The transverse strain of HfTaVC3 (P-3m1) as a function of strain along [0001] under uniaxial stress: locating a target value

Using PBE in GPAW, we search for the strain along [0001] under uniaxial stress at which the transverse strain of HfTaVC3 (P-3m1) equals -0.36 %, give or take 0.04 %. Since calculations could be done at -1.6, -0.8, +0.8 and +1.6 % only, the question must be answered among these values.

We begin at -0.8 % and obtain 0.20 %. The value so far is too high. Since a crystal that is stretched in one direction usually shrinks across it, the next setting to try is +0.8 %, which gives -0.19 %. Drawing a straight line through the last two results, we expect the target near +1.50 %. We therefore run at +1.6 %, the closest available setting, and obtain -0.38 %. We have thus reached -0.36 % within the tolerance, and the search finishes here.